Which of 11 crystals that contain germanium has a band gap of 1.193 eV, within 0.050 eV? We calculate the band gap with vdW-DF-cx in SIESTA, one candidate at a time. We use crystal structures that PBE relaxed beforehand. The known mean atomic mass of all candidates appears in the following table.

```
candidate         mean atomic mass (u)
Pt4Si3Ge (R3m)                     117
SiGe2SnO8 (Cmm2)                    35
MgGeBiP (R3m)                       84
Ge2Sb2Te5 (Cm)                     114
Co4Si3Ge (R3)                       49
Ru4Si3Ge (R3)                       70
Ge3SnO8 (Immm)                      39
Ni2SiGe (Pmm2)                      55
Si2GeN4 (Pm)                        26
GeSn2Te3 (P-3m1)                   115
Si6GeSn (Cm)                        45
```

To choose among the candidates, the search uses what earlier results show for crystals that contain germanium, namely that a higher mean atomic mass mostly comes with a smaller band gap.

A first calculation for MgGeBiP yields 0.000 eV. The result lies below the target. We therefore turn to Si6GeSn, whose mean atomic mass of 45 u is lower, and obtain 0.288 eV. Since the value is too low, we choose Si2GeN4, with a lower mean atomic mass of 26 u. The calculation gives 3.390 eV. From a straight line through the last two results, the target corresponds to a mean atomic mass of about 39 u. Of the crystals left, Ge3SnO8 (39 u) fits best and returns 0.600 eV. A linear estimate gives a mean atomic mass of about 36 u. SiGe2SnO8 comes nearest among the remaining candidates, with 35 u, and its result is 1.167 eV. The crystal thus fulfils the condition, and the search ends after five runs.